The goal is to find which of 11 crystals that contain copper has a minimum direct gap of 0.915 eV, within 0.060 eV. The minimum direct gap is calculated with r2SCAN+SOC in the unnamed code, one candidate at a time.

Earlier calculations give the formation energy for every candidate. We collect them in the following table.

```
candidate,formation energy (eV/atom)
GaCu2BSe4 (I-4),-0.368
BeCu2SiSeS3 (Cm),-0.655
HfZnCu2Se4 (I-42m),-0.744
AlCu2BSe4 (I-4),-0.454
ZnCu2SiSeS3 (Cm),-0.636
InCu2BSe4 (I-4),-0.344
ZnCu2SiSe2S2 (C2),-0.584
TlCu2BSe4 (I-4),-0.205
In2CuAgS4 (I-4),-0.622
ScCuSe2 (I-42d),-1.144
CaCu2SiSeS3 (Cm),-0.967
```

The choice of candidate follows earlier results. For crystals that contain copper, the minimum direct gap mostly falls as the formation energy rises.

The first crystal to be calculated is ScCuSe2. It gives 1.447 eV.

Since the value is too high, the search moves to a higher formation energy. The next candidate is CaCu2SiSeS3, with −0.967 eV/atom. It gives 2.087 eV.

The result for CaCu2SiSeS3 moved away from the target, against the rule of thumb. So the formation energy is not all that counts. The search continues. Since the value is too high, the search moves to a higher formation energy. The next candidate is GaCu2BSe4, with −0.368 eV/atom. It gives 1.260 eV.

The last result is above the target. So I looked for a higher formation energy. TlCu2BSe4 has a formation energy of −0.205 eV/atom and gives 0.201 eV.

A straight line through the last two results puts the target at a formation energy of about −0.315 eV/atom. Of the remaining candidates, InCu2BSe4 comes nearest, with −0.344 eV/atom. It gives 0.907 eV.

This crystal meets the target. No further candidates need to be checked.